We search 12 crystals that contain bismuth for a minimum direct gap of 3.533 eV, within 0.100 eV, using r2SCAN calculations in VASP, one candidate after another. For each candidate, the formation energy was obtained in earlier calculations. The values are collected here.

| candidate | structure | formation energy (eV/atom) |
|---|---|---|
| AgBiSe2 | R-3m | -0.318 |
| BaMg2Bi2 | P-3m1 | -0.798 |
| NaSn2BiO6 | P4mm | -1.667 |
| LaAl2BiO6 | P4_2/mcm | -2.982 |
| Li2TaBiO6 | R3 | -2.162 |
| BiSbSe4 | Cmcm | -0.083 |
| KHf2BiO6 | P4/mmm | -2.902 |
| Sr4Bi2O | I4/mmm | -1.725 |
| GaAu2BiO4 | P-3m1 | -0.887 |
| Ge2BiSbS5 | Cm | -0.243 |
| Mg4Bi2O | I4/mmm | -0.984 |
| BaNaHfBiO6 | F-43m | -2.484 |

To pick the next candidate, we use a trend seen in earlier results for crystals that contain bismuth: a higher formation energy mostly comes with a smaller minimum direct gap.

The first candidate is GaAu2BiO4, with a minimum direct gap of 1.417 eV. That is too low, so the next candidate should have a lower formation energy: KHf2BiO6, with -2.902 eV/atom. It gives 3.315 eV. With the value below the target, LaAl2BiO6 is chosen for its lower formation energy of -2.982 eV/atom. It yields 3.502 eV. Here the search ends, since this is the crystal we wanted.